### Search over pressure for a target lattice parameter a of ZrHfSe4 (P-4m2)

Goal: the pressure at which the lattice parameter a of ZrHfSe4 (P-4m2) reaches 4.5776 Å, within 0.0020 Å. Calculations use WC in SIESTA. Calculations can be done for 0, 1, 2 and 3 GPa and for no other settings.

Starting point: 0 GPa. Result: 4.5926 Å.

The result is too high. From physics, pressure usually shortens the lattice parameters. That points to 1 GPa as the next setting. 1 GPa gives 4.5774 Å. This is within the tolerance. The search ends here.